Finding the pressure that gives In7Cu2Ag2Au (P2) a target lattice parameter c

Question: at which pressure does the lattice parameter c of In7Cu2Ag2Au (P2) reach 5.346 Å, within 0.006 Å? Calculations with PBEsol in GPAW answer it. Runs are possible only at 0, 2, 4 and 6 GPa.

The search starts at 2 GPa, which gives 5.359 Å. Pressure usually shortens the lattice parameters. With the current value too high, the next setting is 6 GPa, which yields 5.299 Å. The results at 2 GPa and 6 GPa bracket the target. The next run, at 4 GPa, gives 5.327 Å. The target of 5.346 Å falls between the results for 2 GPa and 4 GPa, and neither is close enough. The best available is 2 GPa, with 5.359 Å. Interpolating linearly between the two gives about 2.8 GPa.